We search 11 crystals of three elements for a minimum direct gap of 1.414 eV, within 0.080 eV, calculating one candidate at a time with r2SCAN+rVV10 in VASP. The crystal structures had been relaxed beforehand with a different method, r2SCAN. Each candidate's mean atomic mass is known already. These values are listed below.

```json
[
  {"candidate": "SrAg2O2", "structure": "I4_1/amd", "mean atomic mass (u)": 67},
  {"candidate": "In2AsP", "structure": "Pm", "mean atomic mass (u)": 84},
  {"candidate": "BiVO4", "structure": "I4_1/amd", "mean atomic mass (u)": 54},
  {"candidate": "InAlN2", "structure": "P-6m2", "mean atomic mass (u)": 42},
  {"candidate": "ScGaN2", "structure": "Pmmn", "mean atomic mass (u)": 36},
  {"candidate": "ZrWO5", "structure": "I4mm", "mean atomic mass (u)": 51},
  {"candidate": "MgCdSe2", "structure": "R3m", "mean atomic mass (u)": 74},
  {"candidate": "Cd4Te3Se", "structure": "Pmm2", "mean atomic mass (u)": 114},
  {"candidate": "ZnSnO3", "structure": "R32", "mean atomic mass (u)": 46},
  {"candidate": "Sr4Sb2O", "structure": "I4/mmm", "mean atomic mass (u)": 87},
  {"candidate": "AlInO3", "structure": "P6_3/mmc", "mean atomic mass (u)": 38}
]
```

To decide which candidate to try, we rely on earlier results for crystals of three elements, in which those with a higher mean atomic mass mostly have a smaller minimum direct gap. The search starts with Cd4Te3Se, for which the result is 0.931 eV. The result is too low, so we pick Sr4Sb2O, which has a lower mean atomic mass of 87 u. Its calculation gives 1.427 eV. This crystal satisfies the target of 1.414 eV, which ends the search.